# Matching a wanted transverse speed of sound among crystals that contain phosphorus

Using PET-OMat-S+D3(BJ) in UPET, we calculate the transverse speed of sound of 11 crystals that contain phosphorus one by one until one reaches 2.5 km/s within 0.1 km/s.

Known volume per atom of the candidates, from earlier calculations:

| candidate | structure | volume per atom (Å³) |
|---|---|---|
| BaCa2AsP | P4mm | 35.333 |
| Ga5InP6 | P3m1 | 21.075 |
| InP | wurtzite | 25.561 |
| InP | R-3m | 25.700 |
| In4SbAs2P | P-42m | 29.369 |
| Al2AsP | Pmn2_1 | 21.452 |
| TaNb2P3 | Cm | 15.566 |
| Ga2B2Sb2AsP | Pm | 19.713 |
| Al5InP6 | C222 | 21.023 |
| AlGa7As6P2 | R3 | 20.321 |
| Ba2PI | R-3m | 39.630 |

Among crystals that contain phosphorus, a larger volume per atom has mostly gone with a lower transverse speed of sound in earlier results, and the choice follows this.

Starting with Ga5InP6, we obtain a transverse speed of sound of 3.2 km/s. Above target. The next candidate, InP (R-3m), has a larger volume per atom of 25.700 Å³ and gives 2.5 km/s. This crystal fits the target within tolerance, so the search stops here.